Candidates: 11 crystals that contain thallium. Wanted: a density of 7.36 g/cm³, tolerance 0.10 g/cm³. The density is computed candidate by candidate with LDA in GPAW 26.7.0. Each candidate's mean atomic mass is known in advance:

| candidate | structure | mean atomic mass (u) |
|---|---|---|
| LuTlTe2 | R-3m | 158.6 |
| GaTlSe2 | I4/mcm | 108.0 |
| InTlSe2 | I4/mcm | 119.3 |
| AlTlSe2 | I4/mcm | 97.3 |
| Mg3Zr3Tl2 | Amm2 | 94.4 |
| AlTlO2 | Fd-3m | 65.8 |
| InTlS2 | R-3m | 95.8 |
| Cs2InTlF6 | Fm-3m | 69.9 |
| InTlTe2 | I4/mcm | 143.6 |
| KTlH4N2 | Pm | 34.4 |
| CaTlCl3 | cubic perovskite | 70.2 |

Known trend for crystals that contain thallium: mean atomic mass and density mostly rise together. The choice of candidates follows this.

Starting candidate: LuTlTe2, with 8.63 g/cm³.

That is too high. Next comes a crystal with a lower mean atomic mass: InTlSe2, at 119.3 u. It gives 7.68 g/cm³.

The two latest results on a straight line point to a mean atomic mass near 106.1 u. Of the remaining crystals, GaTlSe2 is closest, with 108.0 u. It gives 7.42 g/cm³.

This is the crystal that was looked for. The search ends here.